**Finding the strain along [100] under uniaxial stress that gives NiRu (P4/mmm) a chosen density**

At what strain along [100] under uniaxial stress does the density of NiRu (P4/mmm) reach 11.05 g/cm³, to within 0.01 g/cm³? We answer this with calculations using PBEsol in VASP 6.6.1. Calculations can only be run at the following settings: -1.5, 0, +1.5 and +3 %.

We start at -1.5 %, which gives 11.19 g/cm³. The current value is too high, and stretching a crystal usually lowers its density. This points towards +1.5 %, where the result is 11.09 g/cm³.

A linear estimate from the last two runs puts the target at about +2.7 %. The nearest setting we can use is +3 %, giving 11.05 g/cm³. As this falls within the tolerance, we stop the search, having made three runs in total.